### Finding a target elastic constant C11 within crystals with the rock-salt structure

Which of 12 crystals with the rock-salt structure has an elastic constant C11 of 563.08 GPa, within 20.00 GPa? I calculate the elastic constant C11 with rSCAN in VASP 6.6.1, one candidate at a time. The volume per atom of each candidate is known from earlier calculations and is listed below.

| candidate | volume per atom (Å³) |
|---|---|
| VN | 8.60 |
| CaO | 13.78 |
| BaO | 21.20 |
| ZrAs | 20.27 |
| HfN | 11.44 |
| BaS | 33.44 |
| TiN | 9.47 |
| PbS | 26.44 |
| CdO | 13.12 |
| ZrN | 12.02 |
| BaTe | 44.50 |
| MgO | 9.17 |

My choice was guided by earlier results for crystals with the rock-salt structure. In these, a larger volume per atom mostly comes with a lower elastic constant C11. My first calculation is for BaTe and gives 72.04 GPa. To bring the value up, I pick ZrAs, with a smaller volume per atom (20.27 Å³), and get 310.85 GPa. That is too low, so I take a crystal with a smaller volume per atom next: VN, with 8.60 Å³. It gives 673.35 GPa. Drawing a straight line through the last two results, I expect the target at a volume per atom of about 12.15 Å³. ZrN, with 12.02 Å³, is nearest and gives 566.86 GPa. It matches the target of 563.08 GPa, so the search ends with this crystal.